We look for the biaxial strain in the (001) plane that brings the in-plane stress of Ta3Ru5W2 (P2/m) to 7.5 GPa, allowing a deviation of 0.7 GPa. The runs are PBE calculations carried out in VASP 6.6.1. Calculations are available only at -2, -1, +1 and +2 %, so the answer has to be chosen from among these settings.

At +1 %, the first run gives a value of 3.6 GPa. We know that more stretching needs more tensile stress. With the value so far too low, this tells us to continue with +2 %, and that run yields 7.3 GPa. The result agrees with 7.5 GPa to within the tolerance, and no further runs are needed.